For Si2GeO6 (C222), we searched for the strain along [001] under uniaxial stress that brings the minimum direct gap to 4.406 eV, allowing a deviation of 0.004 eV, using PBE as implemented in CP2K 2026.2. Runs are available at -1, -0.5, 0, +0.5 and +1 % and at no other settings.

At 0 %, the starting point, the result is 4.448 eV.
This is too high, and a single run does not tell us which way to go, so we made a second run at -0.5 %. It gives 4.468 eV.
A straight line through the last two runs reaches the target at about +1.05 %. The nearest available setting is +1 %, which gives 4.404 eV.
The result falls within the tolerance, so this setting is the one we keep.